Goal: find the pressure at which the lattice parameter a of AlP (zinc blende) reaches 5.475 Å, within 0.006 Å. Calculations with WC in SIESTA answer this. Possible settings: 0, 1.5, 3 and 6 GPa only.

At 0 GPa the result is 5.496 Å. Next run: 1.5 GPa, chosen because the value is too high and pressure usually shortens the lattice parameters. It gives 5.464 Å. No available setting gives 5.475 Å within the tolerance. Between the neighbours 0 GPa and 1.5 GPa it would be reached at about 1.0 GPa, judging by a straight line through their results. Closest run: 1.5 GPa, 5.464 Å.